The target is a work function of 3.60 eV, within 0.05 eV. There are 17 films that contain silicon to choose from. Candidates are calculated one by one, using PBE in VASP. Earlier calculations give the mean nearest-neighbour distance of each candidate. The table lists them.

| candidate | crystal structure | film | mean nearest-neighbour distance (Å) |
|---|---|---|---|
| Co3Ni2Si10(001) | C2/m | 8.1 Å | 2.295 |
| NbW2Si6(100) | C2/m | 4.0 Å | 2.437 |
| WSiGe(100) | I4mm | 6.6 Å | 2.594 |
| PdSi(010) | Pnma | 3.5 Å | 2.351 |
| ZrHfSi2(100) | – | 11 Å, Zr at the surface | 2.622 |
| NiPdSiGe(100) | Pmn2_1 | 8.4 Å | 2.355 |
| SrSi(001) | Cmcm | 10.1 Å | 2.833 |
| Pd2SiGe(010) | Pmc2_1 | 12.6 Å | 2.465 |
| TiNbNi2Si4(100) | – | 8 Å, Nb at the surface | 2.404 |
| WSi2(001) | I4/mmm | 3.9 Å | 2.533 |
| ZrHfCo4Si4(010) | C2/m | 5.6 Å | 2.335 |
| Ti2PdPtSi2(100) | Pmn2_1 | 5.7 Å | 2.471 |
| VCo2NiSi2(100) | Pmn2_1 | 3.6 Å | 2.214 |
| ZrSi(001) | Cmcm | 13.2 Å | 2.583 |
| TaWSi4(100) | Cmmm | 9.2 Å | 2.592 |
| CoSi(001) | – | 9 Å, Co at the surface | 2.309 |
| LiYAlSi2(100) | Imm2 | 8.1 Å | 2.607 |

For films that contain silicon, earlier results link two properties. When the mean nearest-neighbour distance is larger, the work function is mostly smaller. The search follows this trend.

1. WSi2(001) is calculated first. The result is 4.51 eV.
2. The value is too high. The next crystal, SrSi(001), has a larger mean nearest-neighbour distance: 2.833 Å. It gives 2.90 eV.
3. The value falls short. So the search moves to a smaller mean nearest-neighbour distance. Next is ZrHfSi2(100), with 2.622 Å. It yields 3.62 eV.

This is the crystal we were looking for.